# The maximum zone-centre phonon frequency without LO shift of GaB2PN2 (P3m1) as a function of pressure

The task is to find the pressure at which GaB2PN2 (P3m1) has a maximum zone-centre phonon frequency without LO shift of 1145.17 cm⁻¹, to within 3.00 cm⁻¹. The calculations use LDA in VASP 6.6.1. Only the settings 0, 5, 10 and 15 GPa are available for runs.

Starting at 0 GPa gives 1110.71 cm⁻¹.

The first result, taken at an end of the range, was too low. This leaves only one direction open. Running with 10 GPa gives 1147.18 cm⁻¹.

The deviation from the target of 1145.17 cm⁻¹ is within the tolerance, so no further runs are needed.

Between the runs, the value of 1145.17 cm⁻¹ itself is reached at roughly 9.45 GPa.